# Which strain along [110] under uniaxial stress gives CaY (CsCl type) the wanted mean nearest-neighbour distance

Search log for CaY (CsCl type): which strain along [110] under uniaxial stress gives a mean nearest-neighbour distance of 3.600 Å, with a tolerance of 0.001 Å? Each point is a PET-MAD-S 1.6 calculation in UPET. We can run at -3, -2, -1 and 0 %, with nothing in between.

At -3 %, the first calculation returns 3.593 Å. Current result is too low, and stretching a crystal usually moves its atoms apart. That points to -1 %, which comes out at 3.608 Å. Drawing a straight line through the two latest results puts the target at about -2.1 %, so -2 % is used as the nearest available setting. Result: 3.600 Å. That is within tolerance, so the search stops here.